The question is which of 9 crystals of space group R3c has an elastic constant C44 of 79 GPa, within 2 GPa. I calculated the elastic constant C44 with PBEsol in Quantum ESPRESSO, one candidate at a time.

From earlier calculations we already know the formation energy of every candidate:

```
candidate	formation energy (eV/atom)
LiTaSe3	-0.77
LiNbO3	-2.65
ZrZnO3	-2.62
ScInO3	-2.62
AlInS3	-0.83
HfZnO3	-2.71
NaNbO3	-2.58
LiTaO3	-2.78
LiBiO3	-1.24
```

The earlier results for crystals of space group R3c point to a trend: a higher formation energy mostly goes along with a lower elastic constant C44. That's what guides the choice here. First up: LiNbO3, with an elastic constant C44 of 59 GPa. Too low. Moving to a lower formation energy, the next candidate is LiTaO3 (-2.78 eV/atom), which gives 97 GPa. The linear estimate from the last two results is a formation energy of about -2.72 eV/atom. HfZnO3 comes closest among those left, with -2.71 eV/atom, and gives 78 GPa. This crystal fits 79 GPa, which means the search is over after three runs.